Here's the question. At what pressure does the band gap of ScInSi2O7 (C2) reach 3.58 eV, within 0.01 eV? We answer it with PBEsol calculations in CP2K. The choices are 0, 3, 6 and 12 GPa. Those are the only settings we can run.

The first run is at 0 GPa, and it gives 3.41 eV. Too low at the extreme setting. So we can drop that end and look only the other way. 6 GPa is next. The result is 3.58 eV. This one is within the tolerance. So we are finished. It took two runs.